Using MS2 in VASP 6.6.1, I search for the number of layers at which the electron affinity of MoSe2 (P6_3/mmc) equals 4.16 eV, within 0.02 eV. Before these calculations, I relaxed the crystal structures with PBE+D3(BJ). I can only run the calculation at the following settings: 1, 2, 3 and 4 layers.

My first run is at 2 layers. The result is 4.03 eV.

Since the result lies below the target and one run says nothing about the direction, I add a run at 4 layers, which gives 4.16 eV.

That meets the tolerance, and the search is complete.